For Cr2AlC (P6_3/mmc), the biaxial strain in the (0001) plane is sought at which a density of 5.34 g/cm³ is obtained, with a tolerance of 0.01 g/cm³. All runs were carried out with PET-MAD-S 1.6 in UPET. Only the settings -1.2, 0, +1.2 and +2.4 % could be sampled in the runs.

Starting at +2.4 %, the calculation yields 5.25 g/cm³.

The last value was found to be too low. This points to the side of +1.2 %, because stretching a crystal usually lowers its density, and a value of 5.34 g/cm³ was obtained with that setting.

The target value, 5.34 g/cm³, is thus reached within the tolerance, and the search was stopped.